Matching a required density within a set of crystals with the zinc-blende structure

We are looking for a density of 2.976 g/cm³, within 0.200 g/cm³, among 9 crystals with the zinc-blende structure. The density is calculated for one crystal at a time, with r2SCAN in VASP. For every candidate the mean atomic mass is already known. Here it is:

```
candidate  mean atomic mass (u)
BP                        20.89
CdSe                      95.69
HgSe                     139.78
NbC                       52.46
TiSb                      84.81
TiAs                      61.39
MgS                       28.18
TaSn                     149.83
ZnSe                      72.18
```

Among crystals with the zinc-blende structure, a higher mean atomic mass has mostly gone with a higher density in earlier results, which tells us where to look.

As a first try we take TiSb. The calculated density is 4.632 g/cm³.

That's above the target. Next is NbC, whose mean atomic mass is lower at 52.46 u, and it gives 6.081 g/cm³.

The value for NbC went the wrong way. This shows that the mean atomic mass is only a rough guide. Since the result exceeds the target, the next candidate has a lower mean atomic mass. This is BP (20.89 u), which gives 2.982 g/cm³.

This crystal fits the target, and the search is done.